Using UPET with PET-MAD-S 1.6, the maximum zone-centre phonon frequency without LO shift is calculated for candidates from 12 crystals that contain sulfur, one at a time, until one reaches 541 cm⁻¹ within 8 cm⁻¹. Earlier calculations give the following values of mean nearest-neighbour distance for the candidates.

| candidate | mean nearest-neighbour distance (Å) |
|---|---|
| ScBi2S4I (P4/mmm) | 2.763 |
| LaCuSO (P4/nmm) | 2.377 |
| Cd2HgSeS2 (Cm) | 2.567 |
| Hf3S4 (C2/m) | 2.557 |
| ZnPb3S4 (R-3m) | 2.838 |
| Ga4Au4TeSe6S (Amm2) | 2.414 |
| Sb2TeS2 (I4/mmm) | 2.858 |
| Pt2Te2SeS (Pm) | 2.551 |
| InSbS2 (P-6m2) | 2.701 |
| HgPbS2 (R3m) | 2.644 |
| LiAl2AgS4 (I-4) | 2.323 |
| TaVS5 (Cmmm) | 2.254 |

In earlier work on crystals that contain sulfur, those with a larger mean nearest-neighbour distance were mostly found to have a lower maximum zone-centre phonon frequency without LO shift. Candidates are picked with this in mind.

First to be calculated is Hf3S4, with a maximum zone-centre phonon frequency without LO shift of 371 cm⁻¹. The result lies below the target. The next choice, TaVS5, has a smaller mean nearest-neighbour distance of 2.254 Å and gives 545 cm⁻¹. The result is within tolerance of the target, which identifies this as the crystal sought.